This search looks for the biaxial strain in the (001) plane that brings the band gap of CaO (rock salt) to 3.55 eV, to within 0.01 eV, using PBEsol in FLEUR. These calculations started from structures already relaxed with PBE. Because runs can only be performed at 0, +1, +2 and +3 %, the question comes down to choosing among these settings.

Starting at +2 %, the calculation returns 3.46 eV. This result is below the target, and one run alone cannot show which way the setting should move, so the next run is made at +3 %, giving 3.42 eV. Fitting a straight line to the last two points puts the target near −0.2 %. At 0 %, the nearest setting available, the result is 3.56 eV. This result is close enough to the target of 3.55 eV, and the search stops.